So for Si3GeSn4 (Pmm2), we're looking for the biaxial strain in the (010) plane where the density comes out at 4.719 g/cm³, within 0.010 g/cm³. The runs are GFN1-xTB, done in tblite. Runs are possible at -2.4, -1.2, 0, +1.2 and +2.4 %. That's the full list.

Let's begin at 0 %. We get 4.775 g/cm³.

Our value is too high. Because stretching a crystal usually lowers its density, the next step is +1.2 %. It gives 4.717 g/cm³.

That is inside the tolerance. We end the search after two runs.